We want the minimum direct gap of Al2O3 (C2/m) to come to 4.558 eV, within 0.005 eV, by changing the strain along [010] under uniaxial stress. Calculations with PBEsol in ABINIT 10.8.3 show when it does. The crystal structures were relaxed beforehand with another method, PBE. Only the settings -0.5, 0, +0.5 and +1 % are available for runs.

The search begins at 0 %, which gives 4.596 eV. Too high. To learn which way to move, we run a second time at −0.5 % and get 4.628 eV.

From the last two runs, a linear estimate puts the target at about +0.59 %. At +0.5 %, the nearest available setting, the result is 4.561 eV. This is within the tolerance, so the search stops here.